### Finding the share of Pd replaced by Ni at which Pd4Pt2Si3 (Amm2) reaches a target mean nearest-neighbour distance

The question addressed here is which share of Pd replaced by Ni brings the mean nearest-neighbour distance of Pd4Pt2Si3 (Amm2) to 2.4168 Å, to within 0.0070 Å, and it is answered by a series of SevenNet-l3i5 calculations with SevenNet 0.13.0. Only the settings 0, 25, 75 and 100 % are admissible in the runs, which means that the search proceeds over these values alone.

Starting at 0 %, we obtain 2.4657 Å.

The extreme setting used in the first run produced a value that was too high, which leaves only one side of the range open. The run with 25 % follows and gives 2.4157 Å.

Since this falls inside the tolerance, the search ends, after two runs in total.

If the runs are interpolated, the setting at which the value is exactly 2.4168 Å comes to about 24.5 %.